Among 13 crystals of space group R-3m that contain nitrogen, I looked for one with a density of 5.43 g/cm³ to within 0.40 g/cm³, running PBE in VASP on one candidate after the other. The table below gives the known mean atomic mass of each candidate.

| candidate | mean atomic mass (u) |
|---|---|
| Si2N | 23.4 |
| Hf8C4N3 | 101.2 |
| TaNiN2 | 66.9 |
| Ge2N | 53.1 |
| Li3Si2N | 15.2 |
| Y2AsN | 66.7 |
| Y2AlN3 | 41.1 |
| CaZr3N2 | 57.0 |
| Ta3WN2 | 125.8 |
| MgSi3N2 | 22.8 |
| CrPdN2 | 46.6 |
| TiB2N3 | 18.6 |
| Hf2NO | 96.7 |

The choice follows a trend seen in earlier results for crystals of space group R-3m that contain nitrogen: those with a higher mean atomic mass mostly have a higher density as well.

I started with Si2N and got a density of 3.35 g/cm³. That is too low, so the next pick has a higher mean atomic mass: Y2AlN3, with 41.1 u. It gives 3.65 g/cm³. The last result lies below the target. Going to a higher mean atomic mass, the choice is CaZr3N2 with 57.0 u, giving 4.59 g/cm³. A linear estimate from the last two points places the target near a mean atomic mass of 71.2 u. The nearest candidate left is TaNiN2 (66.9 u), which gives 9.01 g/cm³. To bring the value down, the next candidate has a lower mean atomic mass: Y2AsN (66.7 u). The result is 5.76 g/cm³. That result is within the tolerance of the target, so this is the crystal the search was after.